Pressure required for a target change in volume per atom in NiCuRu (Imm2)

The task is to find the pressure at which the change in volume per atom of NiCuRu (Imm2) reaches -2.09 %, within 0.10 %. This is determined by calculations with r2SCAN in VASP. Runs are limited to 2.5, 5, 7.5 and 10 GPa.

The first run, at 7.5 GPa, gives -2.98 %.

The result falls short of the target. A second run at 5 GPa, needed to establish the direction, yields -2.04 %.

The result is within the tolerance, so no further runs are needed. Total: two runs.

By interpolation between the calculated points, exactly -2.09 % corresponds to roughly 5.13 GPa.